Which of 10 crystals of space group Cmcm has a mean nearest-neighbour distance of 2.919 Å within 0.060 Å? The mean nearest-neighbour distance is calculated with r2SCAN+D3(BJ) in VASP, one candidate at a time. The mean atomic mass of each candidate is already known:

```
candidate,mean atomic mass (u)
TiSe5,74
CuBiTeCl2,94
LiC2N3,12
CuBiCl2O,72
AuC2N3,44
TaSe5,96
CuC2N3,22
AgC2N3,29
ZrTe5,122
LiNbSe2O7,34
```

Earlier results for crystals of space group Cmcm show that those with a higher mean atomic mass mostly have a larger mean nearest-neighbour distance, which guides the choice.

We start with AgC2N3, whose mean nearest-neighbour distance comes out as 1.334 Å.

Since the result is too low, we turn to a higher mean atomic mass and take ZrTe5 (122 u). It gives 2.885 Å.

ZrTe5 gives 2.885 Å, which meets the target of 2.919 Å after two runs.